The aim is to find a crystal among 10 crystals that contain cadmium whose Debye temperature is 291.0 K, accurate to 4.0 K. Candidates are run one at a time with PET-MAD-S 1.6 in UPET 0.3.1.

The table below gives the mean atomic mass of each candidate, which is already known.

```
candidate    structure  mean atomic mass (u)
ZnCdSn6Te8      I4/mmm                119.43
Cd2HgF6           Immm                 59.93
CdCu2SiSe4        Aem2                 72.93
Al3Ga3Cd2        P-4m2                 64.37
Mg2CdHg2Te5       C222                120.02
CdPd2Pt           C2/m                130.08
Na2SrCdSb2      Pmc2_1                 81.59
HgCdSe2         Pmn2_1                117.74
ZnCdHgS3          P3m1                 79.09
Cd5Pb3Te8           Cm                137.78
```

Among crystals that contain cadmium, a higher mean atomic mass has mostly gone with a lower Debye temperature in earlier results. We use this to choose the next candidate.

The first candidate is ZnCdSn6Te8, and its Debye temperature comes out as 191.7 K. Since the value is too low, a crystal with a lower mean atomic mass comes next. That is Cd2HgF6, at 59.93 u, and it yields 288.7 K. That matches the target of 291.0 K, and the search stops after two runs.